The aim is to find the share of In replaced by Ga at which AlIn3P4 (I-42m) has a density of 3.937 g/cm³ to within 0.030 g/cm³, using PBEsol in Quantum ESPRESSO 7.5. The settings open to us are limited to 0, 16.7, 66.7, 83.3 and 100 %.

A first calculation at 0 % yields 4.292 g/cm³.

Starting from an extreme setting gave a value above the target. That leaves only the settings on one side, and 66.7 % comes next, at 3.936 g/cm³.

That falls within the tolerance, which ends the search after two runs.

Interpolated between the runs, 66.5 % would give 3.937 g/cm³ exactly.